### Finding the strain along [1-100] under uniaxial stress that gives NbFeS4 (P-6m2) the wanted density

This search looks for the strain along [1-100] under uniaxial stress that gives NbFeS4 (P-6m2) a density of 4.51 g/cm³, within 0.01 g/cm³. All runs use PBE+D3(BJ) in GPAW. The available settings are -2, -1, 0, +1 and +2 %, and no others can be run.

At 0 %, the first calculation gives 4.47 g/cm³.

We know that stretching a crystal usually lowers its density. With the current value too low, that points toward -2 %, which comes out at 4.52 g/cm³.

This falls inside the tolerance, so the search is finished.

An interpolation between the runs puts exactly 4.51 g/cm³ at roughly -1.60 %.